Matching a target formation energy within a set of crystals of four elements

Which of 12 crystals of four elements has a formation energy of −1.17 eV/atom, within 0.10 eV/atom? The formation energy is calculated with SevenNet-0+D3(BJ) in SevenNet for one candidate at a time. The volume per atom of each candidate is known from earlier calculations:

| candidate | volume per atom (Å³) |
|---|---|
| GaInCu2O4 (P-3m1) | 12.491 |
| MgZrTa2O8 (Cm) | 12.693 |
| SrLi3ScTe4 (P-43m) | 32.800 |
| Hg3PIO4 (P2_13) | 17.468 |
| NaBiAsBr (R3m) | 27.860 |
| BiSbS2I2 (Pmn2_1) | 29.453 |
| LiAgAu2I8 (P-1) | 31.978 |
| Ba3ZrTi2O9 (P-3m1) | 13.579 |
| Al2GaInO6 (P-6m2) | 10.987 |
| Hf2SiSnO8 (Imm2) | 11.310 |
| Cu2BiSbS4 (P2_1/m) | 20.540 |
| AlGaSbP (I2_12_12_1) | 23.983 |

For crystals of four elements, earlier results indicate that volumes per atom and formation energies mostly rise together. Candidates are chosen accordingly.

The first candidate is Cu2BiSbS4, with a formation energy of −0.35 eV/atom. Too high. Next is Ba3ZrTi2O9, with the smaller volume per atom of 13.579 Å³, giving −3.26 eV/atom. The last two results, joined by a straight line, place the target near a volume per atom of 18.578 Å³. Hg3PIO4, with 17.468 Å³, is closest of those left. Result: −1.16 eV/atom. This crystal matches the target of −1.17 eV/atom. The search ends after three runs.